This section finds, by rev-vdW-DF2 calculations in VASP, the biaxial strain in the (001) plane at which the strain normal to the plane of InP (zinc blende) comes within 0.200 % of 0.963 %. Calculations are available only at -2, -1, +1 and +2 %.

The search begins at −2 % with a result of 2.175 %.

The result is too high. The next setting, −1 %, was taken on the side indicated by the fact that a crystal that is stretched in a plane usually gets thinner across it. It gave 1.098 %. This satisfies the tolerance for the target value 0.963 %, and the search ends after two runs.